# Finding a crystal with a wanted change in volume per atom among point defects in crystals that contain indium

Sought: a crystal among 9 point defects in crystals that contain indium with a change in volume per atom of 1.3 %, to within 0.1 %. Calculations use GFN1-xTB in tblite 0.8.0, one candidate after another.

The table lists the distance to the site's neighbours for each candidate, taken from earlier calculations.

```
candidate   crystal structure                      defect  mean distance to neighbours (Å)
InAs              zinc blende  Re-doped, cell of 32 atoms                           2.3550
InMo6Se8                  R-3   B-doped, cell of 30 atoms                           2.2528
Ga3InAs4                  R3m  Sn-doped, cell of 48 atoms                           2.6118
In3As2P                  Pmm2  Se-doped, cell of 24 atoms                           2.6875
InP                  wurtzite                    12.5% Sb                           2.7715
Al5In2P7                  R3m  Ge-doped, cell of 42 atoms                           2.4579
Ga5InAs6                 P3m1  Zn-doped, cell of 48 atoms                           2.5056
In5As2P2N                 R3m                    12.5% Se                           2.6635
AlGa2In3P6               P31m  Hg-doped, cell of 36 atoms                           2.5839
```

Among point defects in crystals that contain indium, a larger distance to the site's neighbours mostly goes with a larger change in volume per atom, according to earlier results. The choice of candidate follows this.

1. Se-doped In3As2P comes first. Its change in volume per atom is 2.0 %.
2. The result is too high. Next is Sn-doped Ga3InAs4, whose distance to the site's neighbours is smaller at 2.6118 Å, and it gives 1.4 %.

It is therefore the crystal that was sought, and no further candidates need checking.